The aim is to set the strain along [010] under uniaxial stress so that CoCuSiGe (Pmc2_1) reaches a uniaxial stress of -2.000 GPa, to within 0.200 GPa. Calculations with PET-OMat-S in UPET 0.3.1 are used for this. We can only run the calculations at -2.4, -1.2, +1.2 and +2.4 %.

We start at +2.4 %. The result is 2.033 GPa. The result so far is too high. Physics gives a guide here: more stretching needs more tensile stress. Following it, we choose -1.2 % and obtain -1.040 GPa. From the last two runs, a linear estimate gives roughly -2.3 %. The closest setting we can use is -2.4 %. There the value is -2.022 GPa. The result falls within the tolerance. No further runs are needed.

For reference, the runs are set out below in the order in which they were done.

```
strain (%)  uniaxial stress (GPa)
2.4                         2.033
-1.2                       -1.040
-2.4                       -2.022
```